The question is at which pressure the lattice parameter c of HfMoN2 (P-6m2) reaches 5.73 Å, within 0.01 Å. We answer it with rev-vdW-DF2 calculations in CP2K. Any run has to use one of 0, 5, 10 and 15 GPa. Settings in between are not available.

We start at 0 GPa and get 5.81 Å.

The current value is too high, and pressure usually shortens the lattice parameters. So the next run uses 10 GPa. The result is 5.76 Å.

The linear estimate from the last two runs is about 16.0 GPa. The nearest setting we can use is 15 GPa: 5.73 Å.

This is close enough to 5.73 Å, within the tolerance. The search ends after three runs.